The biaxial strain in the (0001) plane is varied until the strain normal to the plane of Si2Ge5C (P3m1) equals −0.344 % to within 0.040 %. Each run is a calculation with PET-OMat-S in UPET 0.3.1. The set of admissible settings is restricted to -1, -0.5, +0.5 and +1 %.

The first run, at +0.5 %, gives −0.185 %.

With the value too high, the relation that a crystal that is stretched in a plane usually gets thinner across it determines the side on which to continue. The run at +1 % returns −0.364 %. This value agrees with the target of −0.344 % within the tolerance, so no further run is required.